**Finding the share of Te replaced by S at which MgTe (wurtzite) reaches a target mean nearest-neighbour distance**

This search targets a mean nearest-neighbour distance of 2.7814 Å (within 0.0200 Å) for MgTe (wurtzite) by varying the share of Te replaced by S. All runs use PET-OMAD-S in UPET. Only the settings 0, 25, 50, 75 and 100 % could be computed, so the answer has to be chosen from among them.

The initial run at 25 % gives a value of 2.6214 Å. The value so far falls short of the target. To find the right direction, I make a second run at 50 % and find 2.5411 Å.

I reverse direction and go to 0 %, because the last step went the wrong way. It gives 2.7852 Å. This matches the target of 2.7814 Å within the tolerance, so I stopped the search after three runs.